This search goes through 13 crystals that contain gallium to find a band gap of 2.862 eV within 0.200 eV. The calculations use r2SCAN in VASP 6.6.1, one candidate at a time.

Previous calculations give the formation energy of all candidates. They are shown in the following table.

| candidate | structure | formation energy (eV/atom) |
|---|---|---|
| Ga3InP4 | P-4m2 | −0.461 |
| Al2Ga2AsP3 | Cm | −0.609 |
| YScGaN3 | Imm2 | −1.355 |
| Nb12Al2GaSn | Fm-3 | −0.230 |
| LuAl2GaO6 | R3 | −3.111 |
| Ga4GeO8 | C2/m | −2.051 |
| GaAuRe2 | P4/mmm | 0.508 |
| GaB2P3 | P3m1 | −0.248 |
| AlGa7C6 | Pm | 0.335 |
| Ga2TeS2 | I4/mmm | −0.029 |
| Sc2Al2GaN5 | C2/m | −1.443 |
| Al3GaB2N6 | P3m1 | −1.094 |
| Al2GaAs2P | Imm2 | −0.597 |

We rely on a trend found in earlier results for crystals that contain gallium. A higher formation energy there mostly comes with a smaller band gap. This trend informs which candidate to try.

Starting with YScGaN3, the result is 1.357 eV. This result is too low, so the next candidate should have a lower formation energy. It is LuAl2GaO6, with a formation energy of −3.111 eV/atom, and gives 4.730 eV. A linear estimate gives a formation energy of about −2.139 eV/atom. Among the remaining candidates, Ga4GeO8 comes closest at −2.051 eV/atom. It gives 2.956 eV. The result agrees with the target of 2.862 eV within the tolerance. This crystal is the one looked for.